Which of 11 crystals that contain germanium has a density of 7.1 g/cm³, within 0.2 g/cm³? We calculate the density one candidate at a time with PBEsol in VASP 6.6.1. Below, each candidate comes with its known mean atomic mass.

```
candidate          mean atomic mass (u)
Si7GeSn2C2 (Cm)                   44.22
GeSn5C4 (P3m1)                    71.42
Al2Co9Ge (P-3m1)                  54.75
Si3Ge4Sn3 (Cm)                    73.09
Ni4Si5Ge3 (P-43m)                 49.42
GaGeSn2 (Cm)                      94.94
NiCuGe2 (Pnnm)                    66.87
Si3GeC2 (Imm2)                    30.15
SiGeO4 (Cm)                       27.45
CoPd5Si2Ge (Pm)                   79.98
LaYGe2O7 (C2)                     44.10
```

We choose candidates using a trend from earlier results for crystals that contain germanium: where the mean atomic mass is higher, the density is mostly higher.

First comes Si3Ge4Sn3, with a result of 4.9 g/cm³.

Too low, so we pick GaGeSn2, with a higher mean atomic mass of 94.94 u, and get 7.0 g/cm³.

That makes this crystal the one we want, and we stop here.